The band gap of 13 crystals that contain mercury is calculated one by one with r2SCAN in Quantum ESPRESSO until one comes within 0.040 eV of 0.212 eV. The crystal structures had been relaxed with PBE before these calculations.

Each candidate's mean atomic mass is known beforehand and is shown in the following table.

```
candidate,mean atomic mass (u)
Ag5Hg (P3m1),123.3
Mg2Zn2HgO5 (R3m),46.0
HgS (rock salt),116.3
HgPdO2 (Pmna),84.8
Au5Hg (P3m1),197.6
CdHgS2 (P3m1),94.3
HgS (wurtzite),116.3
ZnHgS2 (P3m1),82.5
MgHgO2 (P3m1),64.2
Zn2CdHgS4 (P3m1),71.5
Ca2Hg3Si (R-3m),118.3
MgHgS2 (P3m1),72.3
Zn3HgS4 (P3m1),65.6
```

Since earlier results for crystals that contain mercury show that those with a higher mean atomic mass mostly have a smaller band gap, the mean atomic mass of each candidate offered a guide to where its band gap would lie.

The search starts with Ca2Hg3Si, which gives a band gap of 0.000 eV. The result is too low. Turning to a lower mean atomic mass, the next candidate is HgPdO2 (84.8 u), which gives 0.212 eV. This crystal is the one that was looked for, and the search ends after two runs.